# Which of the crystals that contain silver has the wanted elastic constant C12

There are 17 crystals that contain silver to choose from. The aim is an elastic constant C12 of 86 GPa, within 5 GPa. Candidates are calculated one after the other with PBEsol in VASP 6.6.1.

The table below gives the formation energy of each candidate, taken from earlier calculations.

```
candidate    structure  formation energy (eV/atom)
AgBiTe2           R-3m                     -0.1374
NiAgRu2         P4/mmm                      0.5067
Ag3Pt       Cu3Au type                      0.0139
GaCoAgAu          P4mm                     -0.0243
TaNbAg2         P4/mmm                      0.2843
NaAgCl2            R3m                     -1.0700
MgAg              R-3m                     -0.1174
NiCu2Ag           P4mm                      0.1075
ZnAg             Fd-3m                     -0.0031
NiAg2Rh         P4/mmm                      0.3157
Al2CuAgS4        I-42m                     -0.7702
Li2AgPb          F-43m                     -0.2926
NbVAg2O6         Fm-3m                     -1.7128
Cs2YAgCl6       P4/mmm                     -1.8551
BeAg2SnSe4       I-42m                     -0.3073
AlAgHg2Te4       I-42m                     -0.2180
YAgS2             P3m1                     -1.3678
```

The choice is guided by a trend. For crystals that contain silver, those with a higher formation energy mostly show a higher elastic constant C12.

First, YAgS2 is calculated. Its elastic constant C12 is 53 GPa.

This is too low. The next candidate should have a higher formation energy. We take NaAgCl2, with a formation energy of -1.0700 eV/atom. It gives 27 GPa.

The rule of thumb fails for NaAgCl2. Its result lies further from the target. So the formation energy is only a partial guide, and the search continues. Since the result is below the target, we pick Li2AgPb, with a higher formation energy of -0.2926 eV/atom. Result: 43 GPa.

The result lies below the target. We therefore turn to a crystal with a higher formation energy: TaNbAg2, at 0.2843 eV/atom. Its value is 83 GPa.

The result matches the target of 86 GPa. This crystal is the one sought.